### Mean nearest-neighbour distance of LuAuSn (half-Heusler) as a function of strain along [001] under uniaxial stress

For LuAuSn (half-Heusler), the strain along [001] under uniaxial stress is sought at which the mean nearest-neighbour distance equals 2.8754 Å to within 0.0005 Å. The runs are done with PBE in VASP. The available settings are limited to -1.6, -0.8, 0, +0.8 and +1.6 %.

The search starts at 0 %, which gives 2.8782 Å. So far the value was too high. The next setting, -1.6 %, lies on the side indicated by the fact that stretching a crystal usually moves its atoms apart. Its result was 2.8731 Å. A straight line through the last two runs reaches the target at about -0.88 %. The nearest available setting, -0.8 %, gives 2.8756 Å. The value is close enough to the target, so no further run is needed. The search took three runs.